### Screening crystals of space group Cm that contain nitrogen for a given shear modulus

The question is which of 11 crystals of space group Cm that contain nitrogen reaches a shear modulus of 166 GPa, with a tolerance of 5 GPa. PET-MAD-S 1.6 calculations in UPET 0.3.1 test one candidate at a time. The following values of volume per atom for the candidates come from earlier calculations.

```
candidate,volume per atom (Å³)
YAlGa2N4,12.73
Y3ScGa2N6,14.96
AlGa3Sb2N2,18.35
Zr4HfNbN6,11.86
Ti3VC2N2,9.61
Ga3In3B2N8,11.81
Zr3Ti3C2N4,11.11
HfTaW2N4,10.64
Al3Ga2InN6,11.52
Zr3NbMo2N6,11.47
VWN,11.22
```

Within crystals of space group Cm that contain nitrogen, volume per atom and shear modulus mostly move in opposite directions in earlier results, with a larger volume per atom giving a lower shear modulus. This guides which candidate comes next.

First up is Zr3NbMo2N6, with a result of 151 GPa. The result is too low. Next is HfTaW2N4, whose volume per atom is smaller at 10.64 Å³, and it gives 189 GPa. A straight line through the last two results puts the target at a volume per atom of about 11.14 Å³. Of those left, Zr3Ti3C2N4 comes nearest (11.11 Å³), and it gives 164 GPa. Its result matches the target of 166 GPa within the tolerance, and the search stops after three runs.